This section determines the biaxial strain in the (010) plane at which ZnSiN2 (Pna2_1) attains a minimum direct gap of 4.734 eV, within 0.030 eV, using TASK calculations carried out in GPAW. The structures used here are those obtained from a preceding relaxation with r2SCAN. Calculations are available at 0, +0.8, +1.6 and +2.4 % and at no other settings.

The search opens with a run at +0.8 %, which gives 4.803 eV. With only one value, and that one above the target, the direction of the next step is not yet known. A run at +1.6 % is therefore added, giving 4.651 eV. Between +0.8 % and +1.6 %, two adjacent settings, the target of 4.734 eV is passed, but both results miss it by more than the tolerance. Of these, +0.8 % comes nearest, at 4.803 eV. Linear interpolation places the target at about +1.16 %.